Finding the pressure that gives GaAlAs2 (P-4m2) a chosen volume per atom

The question is which pressure brings the volume per atom of GaAlAs2 (P-4m2) to 22.63 Å³, within 0.06 Å³. Runs with PBEsol in VASP 6.6.1 are used to find it. The calculations are available only at the following settings: 0, 1, 2 and 3 GPa.

The search begins at 0 GPa, which gives 22.81 Å³.

It is known that pressure lowers the volume per atom. With the current value too high, this fixes the side on which the next setting lies. The run at 2 GPa gave 22.22 Å³.

A linear estimate puts the target at roughly 0.6 GPa. The nearest setting, 1 GPa, gives 22.51 Å³.

Between the neighbouring settings 0 GPa and 1 GPa, the result passes the target of 22.63 Å³. Neither of the two results is close enough to count. The closest is the one for 1 GPa, at 22.51 Å³. The target would be reached at about 0.6 GPa if the result varied linearly between them.